## Search among crystals that contain silicon for a wanted bulk modulus

Which of 10 crystals that contain silicon has a bulk modulus of 71 GPa, within 6 GPa? To answer this, the bulk modulus was calculated for one candidate at a time with SevenNet-l3i5 in SevenNet 0.13.0.

For reference, the table below lists the volume per atom of all candidates, taken from earlier calculations.

```
candidate  structure  volume per atom (Å³)
Si5Ge6Sn          Cm                22.959
SiGe3N4O2         P1                13.633
Si7Ge3Pb2         Cm                23.952
Mg4ZrSiO8       C2/m                11.121
NbSiC2           R3m                12.400
SiSnC2           R3m                13.198
RuSi       CsCl type                12.703
CoPtSi4       P4/mmm                14.266
CrWSi4          C2/m                13.010
SiGe2         Pmn2_1                22.481
```

Among crystals that contain silicon, a larger volume per atom has mostly gone with a lower bulk modulus in earlier results, and the choice of candidates follows this trend.

The first candidate is CrWSi4, with a calculated bulk modulus of 209 GPa.

As the value is above the target, Si5Ge6Sn is chosen next for its larger volume per atom of 22.959 Å³, and it gives 70 GPa.

This matches 71 GPa within the tolerance, and the search ends with this crystal.